## A screen of crystals of two elements for a chosen mean nearest-neighbour distance

Among 12 crystals of two elements, the workflow searches for one with a mean nearest-neighbour distance of 2.4054 Å within 0.0300 Å. The mean nearest-neighbour distance is obtained from GFN1-xTB calculations in tblite 0.8.0, one candidate at a time.

The mean atomic mass of each candidate is already known and is listed below.

```
candidate  structure  mean atomic mass (u)
ZrS2        I4_1/amd                  51.8
SiGe7           Pmm2                  67.1
SiC3            Fmm2                  16.0
SiGe            Pmna                  50.4
SiGe            Ama2                  50.4
MoSe3           Cmcm                  83.2
Bi2Se       I4_1/amd                 165.6
Si3Ge           Pmma                  39.2
SiGe        wurtzite                  50.4
RuO2        I4_1/amd                  44.4
NbW7           Im-3m                 172.5
SiGe5          I-4m2                  65.2
```

Earlier results for crystals of two elements show that those with a higher mean atomic mass mostly have a larger mean nearest-neighbour distance. The next candidate is chosen with this in mind. The first candidate is NbW7, with a calculated mean nearest-neighbour distance of 2.7875 Å. Since the value is too high, a candidate with a lower mean atomic mass is chosen next. This is MoSe3, whose mean atomic mass is 83.2 u, and its result is 2.3905 Å. That meets the target of 2.4054 Å within the tolerance, and the search stops after two runs.